For ScZr3 (Cu3Au type), the shear strain between [110] and [001] is to be found at which the mean nearest-neighbour distance equals 3.1804 Å within 0.0020 Å. To this end, a series of calculations is performed in VASP with PBE. Runs were possible at 0, +1.12, +2.25 and +3.38 % only, and the discussion below is confined to these settings.

A first run is made at 0 %, yielding 3.2048 Å. The value obtained at the extreme setting used first is too high. This leaves only the settings on one side to be examined, beginning with +2.25 %, for which the calculation gives 3.1794 Å. The target is reached at +2.25 %, with a value of 3.1794 Å, after two runs. By interpolation between the results, the setting for exactly 3.1804 Å is estimated at about +2.16 %.